### Search among crystals of four elements for a given minimum direct gap

One candidate at a time, the minimum direct gap of 16 crystals of four elements is calculated with HSE06@PBE in GPAW until one lies within 0.200 eV of 2.072 eV. Structures used here come from an earlier relaxation with PBE. For every candidate, the known mean atomic mass is given in the following table.

| candidate | structure | mean atomic mass (u) |
|---|---|---|
| ZrHfGe2O6 | P4/mmm | 51.1 |
| K2Si2Ge2O7 | P-3m1 | 30.1 |
| Sb4PClO4 | C2/m | 61.7 |
| CsRbICl | R3m | 95.2 |
| Ga4TeSe2S | Cm | 74.6 |
| Al3GaSb2As2 | Fmm2 | 68.0 |
| MgZrAl2O6 | R32 | 26.5 |
| La2LuAlO6 | P3m1 | 57.6 |
| Y2TaNbO8 | P2 | 48.3 |
| LaLuAl2O6 | R32 | 46.4 |
| Cs6IBrO2 | P4/mmm | 103.6 |
| Cs2SnICl5 | I4mm | 76.5 |
| LiLaSn2O6 | Fm-3m | 47.9 |
| CaZn2HgS4 | P3m1 | 62.5 |
| LiAgSO4 | P6_3 | 30.1 |
| Al8GaInAs10 | Cm | 57.5 |

In earlier results for crystals of four elements, the minimum direct gap is mostly smaller where the mean atomic mass is higher. This is used to choose the next candidate.

The first candidate is LiLaSn2O6, with a minimum direct gap of 3.133 eV.

Since the result is above the target, the next candidate has a higher mean atomic mass. The choice is Sb4PClO4 (61.7 u), which gives 0.654 eV.

According to a straight line through the last two points, a mean atomic mass of about 53.8 u should meet the target. The closest remaining choice, ZrHfGe2O6 at 51.1 u, gives 2.757 eV.

The last two results, joined by a straight line, point to a mean atomic mass near 54.6 u. Next is Al8GaInAs10, whose mean atomic mass of 57.5 u is closest, and it gives 1.951 eV.

Here the search stops, since this crystal meets the target within the tolerance.